Which of 14 films that contain nickel has an electron affinity of 2.97 eV, to within 0.20 eV? To answer this, candidates are calculated one after another with PBEsol in the unnamed plane-wave code. The mean nearest-neighbour distance of each candidate is known from earlier calculations and is listed below.

```
candidate        crystal structure    film  mean nearest-neighbour distance (Å)
NiP2(001)                     Pa-3   5.4 Å                                2.134
HfNiGe(110)           half-Heusler   8.2 Å                                2.433
NiWO4(010)                    P2/c  11.2 Å                                1.842
Na2LiNi3O6(001)                P-1   6.2 Å                                1.966
BaNiF6(11-20)                 R-3m   3.7 Å                                1.901
SrNiO2(001)                   Cmcm   7.4 Å                                2.001
LaNiBi(110)           half-Heusler   9.4 Å                                2.636
NiMoO4(110)                   Cmcm  14.1 Å                                1.788
TiNiO3(0001)                   R-3   9.0 Å                                1.869
MnNiF6(11-20)                  R-3   4.9 Å                                1.793
Y2ZnNiO6(11-20)                R-3   8.1 Å                                1.940
SrNiO3(10-10)               P6_3mc   9.3 Å                                1.994
CsNiCl3(11-20)            P6_3/mmc   7.1 Å                                2.554
BaNiO3(11-20)               P6_3mc  11.2 Å                                2.015
```

Since earlier results for films that contain nickel show a smaller electron affinity mostly where the mean nearest-neighbour distance is larger, the candidates are chosen with this in view.

The search begins with BaNiO3(11-20), which gives 4.08 eV. This is too high, so a crystal with a larger mean nearest-neighbour distance is taken next. The choice is NiP2(001), with a mean nearest-neighbour distance of 2.134 Å, and it gives 4.80 eV. The value obtained for NiP2(001) runs counter to the rule of thumb and lies further from the target. Other influences besides the mean nearest-neighbour distance are thus at work, and the search goes on. As the result exceeds the target, the next candidate should have a larger mean nearest-neighbour distance. HfNiGe(110), at 2.433 Å, is chosen and yields 4.05 eV. Since the result is too high, the search moves to a larger mean nearest-neighbour distance. The candidate LaNiBi(110), whose mean nearest-neighbour distance is 2.636 Å, gives 3.02 eV. This crystal therefore meets the target of 2.97 eV, and the search concludes after four runs.